## Finding the strain along [001] under uniaxial stress at which FeNiPt2 (Pmmm) reaches the wanted volume per atom

Using PBEsol in VASP, I looked for the strain along [001] under uniaxial stress that brings the volume per atom of FeNiPt2 (Pmmm) to 13.05 Å³, to within 0.01 Å³. Keep in mind that we can run it at -2.4, -1.2, 0, +1.2 and +2.4 %, and at no other setting.

The first setting tried was +1.2 %, and it gave 13.17 Å³.

The value so far is too high. Since stretching a crystal usually gives it more volume, the next setting belongs on the side that corrects this, so I tried -1.2 %, which gives 13.05 Å³.

With 13.05 Å³ at -1.2 %, the target is met. In all, this took two runs.